Exercise: which of 13 crystals that contain tin has an effective hole mass of 0.39 mₑ, within 0.07 mₑ? The effective hole mass is calculated with GLLB-SC in GPAW 26.7.0, one candidate at a time. The crystal structures were relaxed beforehand with PBE. Start with what is known. Earlier calculations give the following band gaps for the candidates.

| candidate | structure | band gap (eV) |
|---|---|---|
| HfSn3C4 | P-43m | 2.9 |
| Zn2GeSnN4 | Pc | 1.5 |
| Si4SnC5 | P3m1 | 1.7 |
| ZnSnH6 | Imma | 1.1 |
| Si4SnC5 | Cm | 2.1 |
| Hf3SnO8 | P4/mmm | 3.6 |
| HfGeSn2O8 | Imm2 | 3.5 |
| HfSnO4 | Cmmm | 4.6 |
| SnC | wurtzite | 1.2 |
| SnC | P6_3mc | 1.1 |
| GeSnSb4Te8 | P1 | 0.4 |
| MgSnPb4Se4S2 | P2/m | 0.5 |
| HfSnO4 | P-42_1m | 4.7 |

To choose, we look at earlier results for crystals that contain tin. There, a larger effective hole mass mostly goes with a larger band gap.

First we calculate Si4SnC5 (Cm). This gives 0.66 mₑ. We are too high. A crystal with a smaller band gap should help. Zn2GeSnN4 has 1.5 eV and gives 0.35 mₑ. This crystal meets the target of 0.39 mₑ. We stop after two runs.